Picking a candidate from crystals that contain tantalum with a given elastic constant C12

We have 14 crystals that contain tantalum and want the one whose elastic constant C12 is 172 GPa, give or take 4 GPa. Each candidate is calculated separately with PBEsol in VASP 6.6.1. Here are the formation energies of the candidates, taken from calculations done before:

```
candidate,structure,formation energy (eV/atom)
TaAlCoIr,P4mm,-0.60
Ba2TaVO6,P4/mmm,-2.94
Ti2TaRu3,P4/mmm,-0.61
Na2TaNbO6,Fm-3m,-2.65
ZrTaSi2,P4/mmm,-0.40
HfTaSi2,P4/mmm,-0.33
Ba2TaSnO6,P4/mmm,-2.65
Ta2Hg2O7,Fd-3m,-2.02
Ta2Cu,P4/mmm,0.69
TaVW2,P4/mmm,-0.04
ZrTaN2,P-3m1,-1.33
Hf2TiTaN4,I-4m2,-1.75
Ta3In,P4/mmm,0.03
Ta3Sb,Pm-3n,-0.14
```

For crystals that contain tantalum, previous results suggest that the formation energy and the elastic constant C12 tend to rise together. So a candidate with a higher formation energy is likely to have a higher elastic constant C12 as well.

1. The calculation for TaAlCoIr, the first candidate, gives 150 GPa.
2. Too low. A higher formation energy should help, so TaVW2 is next, with a formation energy of −0.04 eV/atom, and it gives 222 GPa.
3. Fitting a straight line to the last two results gives a formation energy of about −0.43 eV/atom. The remaining candidate closest to that is ZrTaSi2 (−0.40 eV/atom), and it comes out at 170 GPa.

So this crystal is the one, found after three runs.